A crystal with a given maximum atomic spin moment among crystals that contain manganese

Which of 14 crystals that contain manganese has a maximum atomic spin moment of 3.51 μB, within 0.08 μB? The maximum atomic spin moment is calculated one candidate at a time with PBEsol in CP2K. Earlier calculations give the volume per atom for each candidate. These values are listed below.

| candidate | structure | volume per atom (Å³) |
|---|---|---|
| MnAg2GeTe4 | I-42m | 25.497 |
| MnHgSe2 | P3m1 | 27.036 |
| MnCu2SnSe4 | I-42m | 23.608 |
| MnFe2Ni2Pd | Cm | 12.059 |
| Li2MnSnS4 | Pc | 21.945 |
| MnAu | CsCl type | 15.925 |
| Mn2SeS | R-3m | 17.600 |
| MnNi2Si | Heusler | 11.217 |
| BaMn2P2 | P-3m1 | 19.033 |
| SrMnBi2 | I4/mmm | 29.859 |
| MnGe3S4 | Pmmm | 18.942 |
| MnO2 | P4_2/mnm | 9.095 |
| MnZnNi2 | Pmmm | 11.667 |
| MnO2 | Pnnm | 9.142 |

Among crystals that contain manganese, earlier results link a larger volume per atom to a larger maximum atomic spin moment in most cases. We use this to choose.

MnGe3S4 is calculated first. The maximum atomic spin moment is 4.68 μB. This is too high. A crystal with a smaller volume per atom is next: MnO2 (Pnnm), with 9.142 Å³. It gives 2.66 μB. Drawing a straight line through the last two results gives a volume per atom near 13.266 Å³. Next is MnFe2Ni2Pd, with 12.059 Å³. It gives 3.61 μB. A straight line through the last two results puts the target at a volume per atom of about 11.752 Å³. Of those left, MnZnNi2 is nearest, with 11.667 Å³. It gives 3.56 μB. This crystal matches the target. No further candidates are needed.